# Search among crystals that contain gallium for a target longitudinal speed of sound

The longitudinal speed of sound of 10 crystals that contain gallium is calculated one by one with MACE-MPA-0 in MACE until one comes to 4.5 km/s within 0.1 km/s. Known volume per atom of the candidates, from earlier calculations:

| candidate | volume per atom (Å³) |
|---|---|
| GaInCdS4 (P222) | 25.317 |
| Al2GaB3As6 (P3m1) | 18.572 |
| Sc2AlGa3N6 (Pm) | 10.203 |
| GaCo4Ni3 (P4/mmm) | 11.274 |
| Y3ScGaInN6 (Cm) | 13.137 |
| AlGa3SbAs3 (P3m1) | 25.274 |
| Mn2GaPt (Pmmm) | 14.307 |
| AlGa2SbP2 (P3m1) | 23.665 |
| AlGa2N3 (P3m1) | 11.349 |
| Ga2In3AsN4 (R3m) | 16.534 |

Earlier results for crystals that contain gallium show that those with a larger volume per atom mostly have a lower longitudinal speed of sound. This trend guides the choice of candidates, and it applies only to crystals that contain gallium.

1. A first calculation for AlGa2N3 yields 7.6 km/s.
2. Above target, so a larger volume per atom is needed. GaInCdS4, at 25.317 Å³, gives 3.9 km/s.
3. Linear estimate: a volume per atom of about 23.052 Å³. The nearest remaining candidate, AlGa2SbP2 (23.665 Å³), gives 5.2 km/s.
4. A linear estimate through the last two points gives a volume per atom of about 24.555 Å³, so AlGa3SbAs3, at 25.274 Å³, is next. It yields 4.4 km/s.

The value lies within the tolerance, so this crystal is the answer to the search.